# Finding the pressure that gives KAlMo2O8 (P-3m1) the wanted density

The question here is at which pressure the density of KAlMo2O8 (P-3m1) reaches 3.507 g/cm³, within 0.020 g/cm³. We answer it with PET-OMat-S calculations in UPET. The available settings are 0, 1.5, 3, 4.5 and 6 GPa, and no others can be run.

The first run, at 6 GPa, gives 3.693 g/cm³. The value so far is too high. Since pressure raises the density, the next setting to try is 3 GPa, and it gives 3.504 g/cm³. This is close enough to the target of 3.507 g/cm³, which ends the search after two runs.